**Search among films that contain tellurium for a target electron affinity**

Target: an electron affinity of 3.557 eV, within 0.050 eV. Candidates: 10 films that contain tellurium. Each is calculated with PBE in GPAW 26.7.0, one at a time. The mean nearest-neighbour distance of each candidate is known from earlier calculations:

| candidate | crystal structure | film | mean nearest-neighbour distance (Å) |
|---|---|---|---|
| YTeF(100) | P4/nmm | 8.1 Å | 2.554 |
| GaTlTeSe(100) | P4/mbm | 12.7 Å | 2.723 |
| SrTe2(001) | Pa-3 | 7.9 Å | 2.956 |
| KNaTe(001) | Pnma | 4.7 Å | 3.135 |
| TlAgTe(010) | Pnma | 9.9 Å | 2.908 |
| CuAgAs2Te2(100) | Pmn2_1 | 4.4 Å | 2.491 |
| CdHgTeS(11-20) | R3m | 6.7 Å | 2.611 |
| PtTe2(10-10) | CdI2 type | 3.5 Å | 2.645 |
| ZnCd2TeSe2(11-20) | P3m1 | 4.4 Å | 2.538 |
| Zn3Te2Se(11-20) | P3m1 | 8.5 Å | 2.529 |

The choice is guided by earlier results for films that contain tellurium. In these, the electron affinity is mostly smaller where the mean nearest-neighbour distance is larger.

We start with CuAgAs2Te2(100), which gives 4.718 eV. The value is above the target, so we pick a larger mean nearest-neighbour distance. GaTlTeSe(100) has 2.723 Å and gives 4.782 eV. For GaTlTeSe(100), the value moved the wrong way. The mean nearest-neighbour distance is therefore not the only factor. The search goes on. To bring the value down, a crystal with a larger mean nearest-neighbour distance is chosen. This is SrTe2(001) (2.956 Å), which gives 3.553 eV. This crystal matches the target. No further candidates are needed.